## A target shear modulus among crystals of three elements

PET-OMAD-S calculations in UPET 0.3.1 are run on 17 crystals of three elements, one at a time, until one shows a shear modulus of 127.3 GPa within 5.0 GPa. The table lists the volume per atom of each candidate, taken from earlier calculations.

| candidate | structure | volume per atom (Å³) |
|---|---|---|
| YSc4N5 | C2/m | 11.8 |
| YCuO2 | R-3m | 15.0 |
| RuOs3Si4 | Im-3m | 12.6 |
| La4SbP3 | Pm-3m | 28.8 |
| YVAl6 | Cmcm | 16.7 |
| Zn4InAs3 | P4/mmm | 19.9 |
| Zr3TiSi4 | Pm | 16.6 |
| ZrMoSi4 | Cmme | 14.7 |
| Ti3TaGe2 | I4mm | 15.8 |
| Si9GeC2 | Pm | 16.2 |
| ReWO6 | P4/mbm | 13.3 |
| In8AsP7 | Cm | 25.9 |
| Al2PN | P3m1 | 15.0 |
| Ca2CdPd2 | Immm | 22.0 |
| Al2GaN3 | I4/mmm | 8.7 |
| HfTiS4 | Pc | 18.5 |
| Sr6SnO8 | Fm-3m | 17.0 |

Among crystals of three elements, a larger volume per atom has mostly gone with a lower shear modulus in earlier results, and the search uses this. We begin with YSc4N5. Its shear modulus comes out as 148.6 GPa. This is too high, so the next candidate has a larger volume per atom: ReWO6, at 13.3 Å³. It gives 122.4 GPa. This crystal is the match, and the search concludes.